Here, 11 crystals that contain magnesium are candidates. One of them should have a formation energy of -0.8612 eV/atom, within 0.0900 eV/atom. The candidates are calculated one by one with PBE, using SIESTA 5.4.2. Earlier calculations give the following values of volume per atom for the candidates.

| candidate | volume per atom (Å³) |
|---|---|
| Mg3GaInO6 (R3m) | 12.41 |
| MgZnGeO3 (P3m1) | 13.84 |
| CaLi2MgP2O8 (P-3) | 10.79 |
| Mg3ScGaO6 (R3m) | 12.00 |
| MgZn5O6 (P3m1) | 12.27 |
| Mg3SiGe2N6 (P31m) | 12.14 |
| Ba2Ca2Li3MgZn4 (Pm) | 24.85 |
| MgZrSb2 (R-3m) | 26.27 |
| MgZnSe2 (P3m1) | 25.82 |
| Mg2Zn4SeS5 (P3m1) | 21.71 |
| Mg4Te3Se (P-43m) | 33.01 |

It has been found for crystals that contain magnesium that, where the volume per atom is larger, the formation energy is mostly higher as well. This guides the search.

For MgZnGeO3, taken first, a formation energy of -1.5793 eV/atom is found. This is too low. So a crystal with a larger volume per atom is taken next: Mg2Zn4SeS5, with 21.71 Å³. It gives -1.0491 eV/atom. The last two results are joined by a straight line. It meets the target near a volume per atom of 24.50 Å³. So Ba2Ca2Li3MgZn4 is taken, at 24.85 Å³, and gives -0.1031 eV/atom. Among the untried candidates, none has a volume per atom between 21.71 Å³ and 24.85 Å³. This interval is where the wanted crystal is expected, given the results so far and the search rule. The search is therefore ended without a hit. The closest value was -1.0491 eV/atom, for Mg2Zn4SeS5.